## Finding the share of Ca replaced by Cd that gives CaF2 (fluorite) a chosen shear modulus

At which share of Ca replaced by Cd does the shear modulus of CaF2 (fluorite) reach 43.4 GPa, within 0.6 GPa? Calculations with r2SCAN in VASP answer this. Calculations can be run only at the settings 0, 25, 50, 75 and 100 %, so the answer has to be taken from among these values.

The result of the first run, at 75 %, is 37.0 GPa. This is too low. With only one run, the direction is not yet known, so a second run is made at 100 %. It gives 35.2 GPa. The result moved further from the target, so the next setting is 25 %, on the other side. It gives 41.9 GPa. A straight line through the last two runs reaches the target at about 8 %. The nearest available setting is 0 %, which gives 44.7 GPa. The target of 43.4 GPa falls between the results for 0 % and 25 %, which are adjacent settings, and neither result is close enough. Of the two, 0 % comes nearest with 44.7 GPa. Interpolating linearly, the target would be met at roughly 12 %.